Among 16 crystals of space group R-3m, I searched for one whose minimum direct gap is 3.653 eV to within 0.100 eV. Each candidate was calculated separately with PBEsol in Quantum ESPRESSO.

The formation energy of each candidate is known from earlier calculations and is listed below.

| candidate | formation energy (eV/atom) |
|---|---|
| Cs4HfSnCl12 | -1.8621 |
| K4CdP2 | -0.3372 |
| Sc3NO3 | -3.0896 |
| Mg6As3P | -0.4470 |
| Cs4HfTiCl12 | -2.0281 |
| RbScS2 | -1.7917 |
| Y6ScGaN8 | -1.6533 |
| LiCu3O2 | -0.7450 |
| Cs2ZnS2O6 | -1.6133 |
| Zr3Hf2O10 | -3.5427 |
| K5ICl4 | -1.9159 |
| RbTaN2 | -0.8583 |
| YAl2CNO | -1.5920 |
| SrHfN2 | -1.5572 |
| SrCaF4 | -3.9533 |
| B6Bi | 0.1767 |

For crystals of space group R-3m, earlier results show that a higher formation energy mostly goes with a smaller minimum direct gap, and I choose the next candidate on that basis.

I began with LiCu3O2, whose minimum direct gap I calculated as 1.294 eV.

The result is below the target. Next came Cs4HfTiCl12, with a lower formation energy of -2.0281 eV/atom, which gave 2.391 eV.

A straight line through the last two results puts the target at a formation energy of about -3.5042 eV/atom. Of the remaining candidates, Zr3Hf2O10 comes nearest (-3.5427 eV/atom), and it gave 3.693 eV.

This is the crystal the search was meant to find, and no further candidates need checking.